# TaSbO5 (P2/m): minimum direct gap against biaxial strain in the (001) plane

Calculations with r2SCAN in VASP are used to find a suitable biaxial strain in the (001) plane for TaSbO5 (P2/m). The target is a minimum direct gap of 1.577 eV. The tolerance is 0.030 eV. Before these calculations, the structures had been relaxed with PBE. Only the settings 0, +0.8, +1.6 and +2.4 % are available for runs.

The first run is at 0 %. It gives 1.738 eV. With +0.8 %, the second run gives 1.557 eV. It is chosen because the first run, made at the end of the range, gave a value that is too high. Only one side of the range was left to search. The run at +0.8 % gives 1.557 eV. This meets the target of 1.577 eV. The search took two runs. From the runs, the setting for exactly 1.577 eV is estimated at about +0.712 % by interpolation.